We look for an ionisation energy of 4.742 eV, within 0.050 eV, among 11 films that contain selenium. Each candidate is calculated in turn with r2SCAN in VASP.

The table below collects the mean nearest-neighbour distance for every candidate, as found in earlier calculations.

\begin{tabular}{lrrr}
\hline
candidate & crystal structure & film & mean nearest-neighbour distance (Å) \\
\hline
Ge2TeSe(010) & Cm & 4.0 Å & 2.5906 \\
Pb2TeSe(110) & P4mm & 9.5 Å & 2.9430 \\
BaSe(001) & rock salt & 16.7 Å & 3.2781 \\
ZnCdSeS(010) & Pmc2\_1 & 7.0 Å & 2.4029 \\
MgBeSe2(11-20) & P3m1 & 9.7 Å & 2.2865 \\
GeSnSeS(11-20) & R3m & 4.0 Å & 2.5400 \\
Cd4Te2SeS(11-20) & R3m & 4.4 Å & 2.6135 \\
Mg2SeS(100) & Pmmn & 9.4 Å & 2.5367 \\
Sr2SeS(110) & P4/mmm & 9.3 Å & 3.0311 \\
Al2Se3(010) & Cc & 13.4 Å & 2.3547 \\
InCuSeS(010) & Cc & 11.9 Å & 2.3508 \\
\hline
\end{tabular}

Among films that contain selenium, a larger mean nearest-neighbour distance has mostly gone with a lower ionisation energy in earlier results. The search uses this to pick candidates.

We start with ZnCdSeS(010). Its ionisation energy comes out as 5.984 eV.

Too high, so a larger mean nearest-neighbour distance is wanted next. Sr2SeS(110), with 3.0311 Å, gives 4.725 eV.

So this crystal meets the target 4.742 eV, and no further candidates need to be checked.